For Sn (I4_1/amd), the mean nearest-neighbour distance is to be brought to 2.966 Å, within 0.002 Å, by choice of pressure. Each run is a calculation with PBEsol in Quantum ESPRESSO 7.5. The calculations are restricted to the settings 0, 1, 2 and 3 GPa.

First run: 0 GPa, result 3.011 Å. The current result is too high. It is known that pressure usually brings the atoms closer together. The search therefore moves to 2 GPa, which yields 2.980 Å. Fitting a straight line to the last two runs gives roughly 2.9 GPa. The closest setting is 3 GPa, where the value is 2.966 Å. The tolerance is met, so no further run is needed.

The following table gives all runs in chronological order.

```
pressure (GPa)  mean nearest-neighbour distance (Å)
0                                             3.011
2                                             2.980
3                                             2.966
```